Adjusting biaxial strain in the (10-10) plane to reach a target density in InAs (wurtzite)

The aim is to find the biaxial strain in the (10-10) plane that brings the density of InAs (wurtzite) to 5.564 g/cm³, within a tolerance of 0.006 g/cm³. The calculations are carried out with GFN1-xTB in tblite 0.8.0. The accessible settings are limited to -0.8, 0, +0.8 and +1.6 %, and the answer is therefore confined to these values.

At 0 %, the result was 5.604 g/cm³. Given that stretching a crystal usually lowers its density, a value that is too high indicates on which side the next setting should lie. Accordingly, +0.8 % was chosen and gave 5.565 g/cm³. The target is thus met within the tolerance, and the search concludes.